Target for this search: a mean nearest-neighbour distance of 2.131 Å for Ti2CN (R-3m), within 0.001 Å, set by choosing the biaxial strain in the (0001) plane. The runs are done with GFN1-xTB in tblite 0.8.0. At present, the calculations can be carried out at 0, +0.75, +1.5 and +2.25 % only.

The search begins at 0 %, which gives 2.118 Å. So far the result is too low. It is known that stretching a crystal usually moves its atoms apart. Following this, the search moves to +1.5 % and obtains 2.132 Å. With this result inside the tolerance, no further runs are needed. For exactly 2.131 Å, the interpolated setting is about +1.393 %.